# Value of the thickness of a film with (001) faces for a chosen ionisation energy in TlBr (rock salt)

For TlBr (rock salt), the thickness of a film with (001) faces is sought at which the ionisation energy comes to 5.490 eV within 0.004 eV. The runs use PBE in GPAW. Calculations are available only at the following settings: 6.8, 10.2, 13.5 and 16.9 Å.

The first run, at 16.9 Å, gives 5.406 eV. Because the first setting lay at the limit of the range and the value came out too low, only one side is left to search. The run at 13.5 Å gives 5.435 eV. The last step fell short of the target, so the search continues to 10.2 Å, which gives 5.489 eV. The value falls inside the tolerance around the target, 5.490 eV, and the search ends.